# Choosing the share of Zn replaced by Ga that gives ZnN (zinc blende) a target density

In this exercise we ask at which share of Zn replaced by Ga the density of ZnN (zinc blende) reaches 5.973 g/cm³, within 0.020 g/cm³. We answer it with PET-OMAD-S calculations in UPET. Only the settings 0, 25, 50, 75 and 100 % are open to us, so we work with these.

Run one is at 100 % and yields 6.106 g/cm³. We began at one end of the range and got a value above the target. The search can only continue in one direction now. Trying 75 % gives 5.980 g/cm³. That is close enough to the target of 5.973 g/cm³, and we can stop.